The aim is to find the biaxial strain in the (0001) plane at which In2SeS (P-6m2) has a strain normal to the plane of 0.55 %, to within 0.10 %. The runs use SevenNet-l3i5+D3(BJ) in SevenNet. The settings available for the runs are -1.6, -0.8, +0.8 and +1.6 %, and no others.

The first run, at -1.6 %, gives 1.15 %. The current value is too high. From physics, a crystal that is stretched in a plane usually gets thinner across it. That points us to +0.8 %, and the run gives -0.56 %. From the last two runs, a linear estimate points to -0.76 %. Rounding to the nearest available setting, we run at -0.8 % and obtain 0.57 %. That result is close enough to the target of 0.55 %, and we stop after three runs.